Our target is a density of 4.65 g/cm³ for CrMoS4 (P-6m2), with a tolerance of 0.01 g/cm³. The quantity to vary is the biaxial strain in the (0001) plane. Calculations are done with PBE+D3(BJ) in VASP. Runs are possible only at the settings -1.2, 0, +1.2 and +2.4 %.

Start with a run at −1.2 %. This gives 4.74 g/cm³.

Physics helps here: stretching a crystal usually lowers its density. The current value is too high. So we move to 0 %. Its result is 4.65 g/cm³.

This lies within the tolerance, so we are done.